**HfSiSn2O8 (Cmmm): the biaxial strain in the (001) plane that gives a chosen effective hole mass**

This section asks which biaxial strain in the (001) plane gives HfSiSn2O8 (Cmmm) an effective hole mass of 1.901 mₑ, within 0.010 mₑ, and answers it with PBE calculations in SIESTA 5.4.2. Calculations can be done at -1.5, 0, +1.5 and +3 % and at no other setting.

The first value, obtained at 0 %, is 1.926 mₑ. With the value too high and the direction unknown after one run, the next run is at -1.5 %. It yields 1.901 mₑ. The result lies close enough to 1.901 mₑ, so the search stops after two runs.